## Adjusting the band gap of BaSnO3 (cubic perovskite) by varying the biaxial strain in the (001) plane

The question is at which biaxial strain in the (001) plane the band gap of BaSnO3 (cubic perovskite) reaches 2.9 eV, within 0.1 eV. Calculations with G0W0@PBE in ABINIT provide the answer. The underlying structures are those obtained from an earlier relaxation with PBEsol. Calculations are available only at -3, -2, -1 and 0 %, so the search is confined to these settings.

The value obtained at -2 %, the starting point, is 2.6 eV. The result lies below the target. To find out which way to go, a further run at 0 % was performed, which gives 2.2 eV.

A linear estimate based on the two most recent runs places the target near -3.5 %, so the next calculation is made at -3 %, the closest available setting. It yields 2.9 eV. This is close enough to the target of 2.9 eV, and the search ended after three runs.